## Tuning the lattice parameter c of NaLi2F3 (Immm) by pressure

At which pressure does the lattice parameter c of NaLi2F3 (Immm) come to 8.814 Å? The answer is found by calculations with PBEsol in the unnamed plane-wave code. A deviation of up to 0.010 Å is accepted. Only the settings 0, 1.5, 3, 4.5 and 6 GPa are available for runs.

Run one uses 0 GPa. It yields 8.995 Å.
The current value is too high. It is known that pressure usually shortens the lattice parameters. The search therefore moves to 1.5 GPa, which gives 8.929 Å.
The linear estimate through the two latest points is 4.1 GPa. Rounded to an available setting, this is 4.5 GPa. The calculation there gives 8.816 Å.
This value lies within the tolerance. The search is complete after three runs.